Target: a density of 22.6 g/cm³, within 0.8 g/cm³, among 11 crystals of space group R-3m. Candidates are run one by one with r2SCAN in the unnamed plane-wave code. Known mean atomic masses of the candidates:

```
candidate  mean atomic mass (u)
Na                           23
MgO                          20
Bi2Se3                      131
Re                          186
Mg                           24
SiC                          20
Mn                           55
Sr2TeO                       80
RbAgBr2                      88
Ba2SeS                       96
Os                          190
```

Earlier results for crystals of space group R-3m show that those with a higher mean atomic mass mostly have a higher density. This guides the choice here.

First: Ba2SeS, with a density of 4.6 g/cm³.

The result falls short, so the search moves to a higher mean atomic mass: Re (186 u) yields 20.8 g/cm³.

That is too low, so a crystal with a higher mean atomic mass is next: Os, at 190 u. It gives 22.5 g/cm³.

With this result the search is complete: this crystal meets 22.6 g/cm³.